**Finding the strain along [001] under uniaxial stress at which CuPt3 (Pmmm) reaches a target density of states near the Fermi level**

The density of states near the Fermi level of CuPt3 (Pmmm) should come to 1.32 states/eV per atom, within 0.01 states/eV per atom. Calculations in CP2K 2026.2 with PBE show at which strain along [001] under uniaxial stress this happens. Runs are possible only at -2.4, -1.2, 0, +1.2 and +2.4 %.

A run at 0 % opens the search with 1.40 states/eV per atom. The value lies above the target, and a single point gives no direction. We therefore try -2.4 % and get 1.32 states/eV per atom. With this result inside the tolerance, the search ends. It takes two runs in all.